We sought the strain along a shortest lattice vector under uniaxial stress at which the film height of Sc2Te3 (single layer) reached 6.867 Å to within 0.005 Å, using PET-MAD-S 1.6 calculations in UPET 0.3.1. Runs were possible only at -2, -1, 0, +1 and +2 %.

The search began at 0 %, with a result of 6.892 Å.

As the value was too high and the direction unclear, we made a second run at +2 %. The result was 6.842 Å.

A linear estimate from the last two runs put the target near +1.0 %, so we ran at +1 %, the closest setting available. It gave 6.867 Å.

The value was within the tolerance, which ended the search.